Which of 10 crystals of four elements has a mean nearest-neighbour distance of 2.17 Å, within 0.02 Å? Candidates were calculated one at a time using MACE-MPA-0 in MACE 0.3.16.

For all candidates, the mean atomic mass was available beforehand, as listed below.

```
candidate    structure  mean atomic mass (u)
GaSbPN              Pm                 59.12
CoNiPt2Si4          Pm                 77.52
Zr5NbC3N3         P3m1                 52.26
Ba2LaTaO6         Amm2                 69.05
Ta2WMoSi8         C222                 72.20
CoNi3SiGe3          Pm                 60.12
YAl2InO6         P-3m1                 35.37
CoPt3Si2Ge2         Pm                105.70
KScTi2O6          Pmm2                 27.58
CsNaCd8Bi6        Pmmm                144.32
```

The choice was guided by earlier results for crystals of four elements, among which a higher mean atomic mass mostly went with a larger mean nearest-neighbour distance.

The first candidate was YAl2InO6, with a mean nearest-neighbour distance of 1.95 Å. To bring the value up, a higher mean atomic mass was needed. GaSbPN, at 59.12 u, was calculated and returned 2.17 Å. This crystal matched the requirement, and the search ended after two runs.